## Finding the thickness of a film with (10-10) faces that gives ZnO (wurtzite) the wanted electron affinity

This search looks for the thickness of a film with (10-10) faces at which the electron affinity of ZnO (wurtzite) equals 4.972 eV, with a tolerance of 0.020 eV. The calculations are done with PBEsol in GPAW. Only the settings 5.6, 8.4, 11.2 and 14 Å can be computed.

Starting at 14 Å, the calculation returns 5.046 eV. A value too high at the extreme setting leaves settings on one side only. Of these, 8.4 Å comes next. Its result is 4.832 eV. Since the target falls between the values at 8.4 Å and 14 Å, 11.2 Å is tried next. It gives 4.962 eV. This is within the tolerance, and the search ends.